Using PBE in VASP, the thickness of a film with (110) faces was adjusted from run to run to bring the work function of GePb (zinc blende) to 4.545 eV, within 0.010 eV. The available settings are limited to 6.8, 9.1, 11.4 and 13.7 Å.

At 13.7 Å, the starting point, the result is 4.265 eV. An undershoot at the very first run, which used the outermost setting, leaves a single direction open. Moving one step in that direction, to 11.4 Å, gives 4.276 eV. Still short of the target, though heading the right way. Continuing to 9.1 Å gives 4.303 eV. The last step went in the right direction but not far enough, so the next run is at 6.8 Å, further on. It gives 4.548 eV. This meets the target within the tolerance, and the search finished after four runs.

For reference, the runs are summarised below in the order in which they were performed.

```
thickness (Å)  work function (eV)
13.7                        4.265
11.4                        4.276
9.1                         4.303
6.8                         4.548
```